Which of 10 films that contain manganese has a surface energy of 1.395 J/m², within 0.060 J/m²? We calculate the surface energy with PBE in VASP, one candidate at a time.

From earlier calculations we already know the mean nearest-neighbour distance of every candidate, as the following table shows.

| candidate | crystal structure | film | mean nearest-neighbour distance (Å) |
|---|---|---|---|
| MnSi(001) | P2_13 | 6.8 Å | 2.35 |
| MnFeNi2(110) | P4/mmm | 3.7 Å | 2.44 |
| MnCrTe2(11-20) | P-3m1 | 8.4 Å | 2.74 |
| MnCo2Au(110) | Pmm2 | 4.3 Å | 2.42 |
| MnCo2Pd(110) | P4mm | 7.8 Å | 2.45 |
| MnGa(110) | P4/mmm | 15.3 Å | 2.63 |
| MnFe2CoNi2(001) | P2/m | 18.3 Å | 2.44 |
| MnZn3(0001) | P6_3/mmc | 8.7 Å | 2.67 |
| MnNi2Si(110) | Heusler | 8.1 Å | 2.42 |
| MnNiTe2(10-10) | P-3m1 | 14.1 Å | 2.67 |

For films that contain manganese, earlier results suggest that the surface energy is mostly lower where the mean nearest-neighbour distance is larger. We use this as a guide.

First, MnFe2CoNi2(001) is calculated, with a result of 1.840 J/m².

Because the last result is too high, the next choice is MnGa(110), a crystal with a larger mean nearest-neighbour distance (2.63 Å). It gives 1.377 J/m².

This crystal therefore meets the target of 1.395 J/m², and the search is complete.